Finding the thickness of a film with (10-10) faces that gives Cs2ZrF6 (P-3m1) a wanted minimum direct gap

Question: what thickness of a film with (10-10) faces gives Cs2ZrF6 (P-3m1) a minimum direct gap of 6.859 eV, within 0.007 eV? Runs at several settings with LDA in Quantum ESPRESSO answer it. The available settings are 5.4, 10.7, 16.1 and 21.4 Å. Runs at other values are not possible.

Starting at 5.4 Å, the value comes out as 6.655 eV. First run: extreme setting, value too low. Only the settings on one side remain, so 16.1 Å comes next. Result: 6.844 eV. The last step went the right way but not far enough, so the next run is at 21.4 Å, further on. It gives 6.862 eV. This is within the tolerance, so the search stops here.

The following table sets out each of these runs in the order in which it was made.

```
thickness (Å)  minimum direct gap (eV)
5.4                              6.655
16.1                             6.844
21.4                             6.862
```